The task is to locate the biaxial strain in the (010) plane for which the mean nearest-neighbour distance of Cs2Na2Sb2O5 (Cm) equals 2.1950 Å, with a tolerance of 0.0004 Å. All runs use PBE in VASP 6.6.1. Because the runs were restricted to -1, 0, +1 and +2 %, intermediate settings are not considered here.

Starting at -1 %, the calculation returns 2.1925 Å.
As the result is too low and stretching a crystal usually moves its atoms apart, the search moves to 0 %. That run gives 2.1951 Å.
In total two runs were needed, as this result falls within the tolerance.
From interpolation between the runs, a value of exactly 2.1950 Å is expected at about -0.04 %.